The pressure required for a set density in TiV3O8 (P2/m)

The task is to determine the pressure that brings the density of TiV3O8 (P2/m) to 4.37 g/cm³, allowing a deviation of 0.01 g/cm³. Each run is a PET-OMat-S calculation in UPET. Consider only 0, 5, 10 and 15 GPa, since runs at any other setting are not possible here.

We begin at 15 GPa and obtain 4.64 g/cm³. With the value too high, the next setting is chosen on the side indicated by the fact that pressure raises the density. This is 10 GPa, and the result is 4.56 g/cm³. From the last two runs, a linear estimate gives -1.9 GPa. The run at the nearest setting, 0 GPa, yields 4.37 g/cm³. Since this agrees with the target 4.37 g/cm³ within the tolerance, the search stops here.